### Matching a target band gap within crystals of space group P4/mmm that contain chlorine

Among 8 crystals of space group P4/mmm that contain chlorine, we look for a band gap of 1.547 eV within 0.050 eV, running AM05 calculations in SIESTA 5.4.2 for one candidate at a time. Earlier calculations give the volume per atom for each candidate, as the table lists.

| candidate | volume per atom (Å³) |
|---|---|
| KCuCl2 | 23.54 |
| MgZr2As3Cl | 21.67 |
| CsPbICl2 | 41.50 |
| Rb2PdCl4 | 31.72 |
| K2ICl | 39.74 |
| K2PdCl4 | 28.68 |
| Cs2PdCl4 | 35.71 |
| Rb2CdPbCl6 | 33.01 |

The choice follows a trend from earlier results for crystals of space group P4/mmm that contain chlorine: where the volume per atom is larger, the band gap is mostly larger.

First we calculate MgZr2As3Cl and obtain 0.000 eV.

The result is too low, so we move to a crystal with a larger volume per atom: K2PdCl4, with 28.68 Å³. It gives 1.525 eV.

The result identifies this crystal as the one sought, which completes the search.